Target transverse strain of ZrHfO4 (I4_1/a) reached through the strain along [001] under uniaxial stress

At which strain along [001] under uniaxial stress does the transverse strain of ZrHfO4 (I4_1/a) come to -0.09 %, within 0.01 %? This is determined with PBE in VASP 6.6.1. Calculations are available for -1, -0.5, +0.5 and +1 % only.

The search is started at -1 %, which gives 0.10 %. So far the value is too high. -0.5 % is tried next, since a crystal that is stretched in one direction usually shrinks across it. It gives 0.05 %. A linear estimate from the last two runs places the target at about +0.90 %, so the nearest available setting, +1 %, is used. It gives -0.09 %. This is within the tolerance, and the search is ended.